The biaxial strain in the (0001) plane at which GaInN2 (P3m1) has a strain normal to the plane of −0.72 % (tolerance 0.10 %) is determined from a series of PBEsol calculations with VASP 6.6.1. Calculations are available only at -2.4, -1.2, +1.2 and +2.4 %.

The search begins at −1.2 % with a result of 0.72 %.
It is known that a crystal that is stretched in a plane usually gets thinner across it. As the value so far is too high, the search continued with +2.4 %. The result was −1.47 %.
A straight line through the last two results puts the target near +1.2 %. At +1.2 %, the nearest setting available, the value is −0.73 %.
This meets the target within the tolerance. No further runs were made.